Using VASP and rev-vdW-DF2, we sought the biaxial strain in the (0001) plane at which the strain normal to the plane of NbReMo2S8 (P3m1) comes to 0.5 %, with a tolerance of 0.1 %. No setting other than -3, -1.5, +1.5 and +3 % can be run.

At −3 %, the starting value is 1.3 %.

Because a crystal that is stretched in a plane usually gets thinner across it, a result that is too high points to −1.5 %. That run gives 0.5 %.

That matches 0.5 % within tolerance, so the search stops here, after two runs.